Tuning the linear thermal expansion coefficient at 300 K of Mg (hcp) through the share of Mg replaced by Li

I looked for the share of Mg replaced by Li at which Mg (hcp) has a linear thermal expansion coefficient at 300 K of 31.8 ×10⁻⁶/K, within 0.4 ×10⁻⁶/K. The runs used PBEsol in VASP. We can only run it at 0, 12.5, 62.5, 87.5 and 100 %.

I began with a run at 12.5 %. It came out at 23.8 ×10⁻⁶/K. The value was too low. With one point I didn't know the direction, so I tried 87.5 %. That gave 32.8 ×10⁻⁶/K. 12.5 % and 87.5 % give results on either side of the target. So I went to 62.5 % in between, which gave 31.7 ×10⁻⁶/K. So 62.5 % does it, with 31.7 ×10⁻⁶/K. In total I needed three runs. Interpolating between runs, exactly 31.8 ×10⁻⁶/K would be reached at about 64.8 %.

This table sums up the runs above, in order.

| share replaced (%) | linear thermal expansion at 300 K (×10⁻⁶/K) |
|---|---|
| 12.5 | 23.8 |
| 87.5 | 32.8 |
| 62.5 | 31.7 |